We seek, among 12 crystals that contain indium, one whose volume per atom is 12.7 Å³ within 0.7 Å³, calculating the volume per atom of one candidate at a time with PET-OMat-S in UPET 0.3.1.

Candidates and their known mean atomic mass:

```json
[
  {"candidate": "Ba3In2O6 (I4/mmm)", "mean atomic mass (u)": 67.06},
  {"candidate": "AlIn3As2N2 (Pm)", "mean atomic mass (u)": 68.66},
  {"candidate": "SrIn2Pt (Cmcm)", "mean atomic mass (u)": 128.09},
  {"candidate": "Zr2GaInN4 (Cmmm)", "mean atomic mass (u)": 52.88},
  {"candidate": "Al3In2Bi5 (R3m)", "mean atomic mass (u)": 135.55},
  {"candidate": "Al4In4Bi4AsP3 (Imm2)", "mean atomic mass (u)": 98.19},
  {"candidate": "InBAsP (R3m)", "mean atomic mass (u)": 57.88},
  {"candidate": "Mn2InB2 (Cmmm)", "mean atomic mass (u)": 49.26},
  {"candidate": "InCu6Sn (Fm-3m)", "mean atomic mass (u)": 76.85},
  {"candidate": "HfInN2 (P4/nmm)", "mean atomic mass (u)": 80.33},
  {"candidate": "AlInSbAs (P222_1)", "mean atomic mass (u)": 84.62},
  {"candidate": "In5Cu2 (I4/mmm)", "mean atomic mass (u)": 100.17}
]
```

For crystals that contain indium, earlier results indicate that mean atomic mass and volume per atom mostly rise together: a higher mean atomic mass usually means a larger volume per atom. The next candidate is picked on this basis.

First candidate: Mn2InB2, with a volume per atom of 10.6 Å³. Too low, so a crystal with a higher mean atomic mass is next: InBAsP, with mean atomic mass 57.88 u. It gives 19.9 Å³. The linear estimate for the mean atomic mass is about 51.21 u, and of the remaining candidates Zr2GaInN4 comes nearest, with 52.88 u. It gives 12.2 Å³. This crystal is the one sought, and the search ends.